**Reaching a target minimum direct gap in GaCuO2 (R-3m) by varying the biaxial strain in the (10-10) plane**

The task is to find the biaxial strain in the (10-10) plane that brings the minimum direct gap of GaCuO2 (R-3m) to 7.523 eV, within 0.010 eV. Each run is an r2SCAN50 calculation in VASP 6.6.1. These calculations use structures that were relaxed with HSE06. Runs are available only at -0.5, 0, +0.5 and +1 %.

The search starts at 0 %, which gives 7.694 eV.
We are above the target. To learn the direction, a second run is needed. At +1 % it gives 7.520 eV.
The target was 7.523 eV. This result lies within the tolerance, so we stop after two runs.